The search covers 16 crystals of space group R3m. The goal is a volume per atom within 0.7 Å³ of 27.6 Å³, computed with SevenNet-l3i5 in SevenNet for one candidate after another. Known values of mean atomic mass for all candidates:

| candidate | mean atomic mass (u) |
|---|---|
| Ti2InN | 56 |
| Ga3In2Sb5 | 105 |
| Al3BAs4 | 49 |
| SiGeSn2 | 85 |
| AgPd2Sn | 110 |
| Tl3Se3N | 123 |
| HgCdTe2 | 142 |
| Cd2Sn2C3 | 71 |
| Ag2Sn2C3 | 70 |
| Cd2TeS | 96 |
| AlWMo3S8 | 58 |
| Al2Ga3AsP4 | 46 |
| Zn5Hg2TeS6 | 75 |
| ZrHfSiC | 77 |
| ZrSi4C5 | 26 |
| ZnGeAs2 | 72 |

The choice follows a trend from earlier results for crystals of space group R3m: where the mean atomic mass is higher, the volume per atom is mostly larger as well.

We begin with ZnGeAs2. Its volume per atom comes out as 23.8 Å³. This is too low, so the next candidate has a higher mean atomic mass: SiGeSn2, at 85 u. It gives 28.1 Å³. This is the crystal the search was looking for. It took two runs.